Ti3SnO8 (C2/m): which biaxial strain in the (001) plane gives a volume per atom of 11.095 Å³, to within 0.020 Å³? Calculations with rigid-ion Morse in LAMMPS 22 Jul 2025 should answer this. The available settings are -1.2, 0, +1.2 and +2.4 %. No runs are possible between or beyond them.

Run 1, at 0 %, gives 10.825 Å³. The result is too low, and stretching a crystal usually gives it more volume. Moved to +2.4 % accordingly, which gives 11.103 Å³.

This is close enough to 11.095 Å³, so the search ends here, after two runs. Interpolated between runs: 11.095 Å³ exactly at roughly +2.33 %.